### Finding the number of layers at which MoTe2 (P6_3/mmc) reaches a target band gap

For MoTe2 (P6_3/mmc), I determine with PBE calculations in GPAW the number of layers at which the band gap comes to 0.989 eV within 0.010 eV. All structures were relaxed with rev-vdW-DF2 prior to the calculations reported here. Calculations were feasible at 1, 2, 3 and 4 layers and at no other setting.

I begin at 4 layers, where I find 0.857 eV.

I began at an extreme of the setting range and obtained a value below the target. That left settings on one side only, and I continued with 2 layers, which yielded 0.992 eV.

This matches the target of 0.989 eV within the tolerance, so I stopped the search after two runs.